The question here is at which biaxial strain in the (0001) plane the volume per atom of GaBPN (P3m1) reaches 11.29 Å³, within 0.04 Å³. It is answered with PET-OMat-S calculations in UPET. Calculations for this entry are available only at -3.6, -2.4, -1.2 and 0 %.

A first calculation at 0 % returns 12.05 Å³. The value so far is too high, and since stretching a crystal usually gives it more volume, the next setting to try is -2.4 %, which gives 11.53 Å³. A linear estimate from the last two results puts the target near -3.5 %, so the next run is at -3.6 %, the closest setting available, and gives 11.29 Å³. The value is close enough to the target of 11.29 Å³, which ends the search after three runs.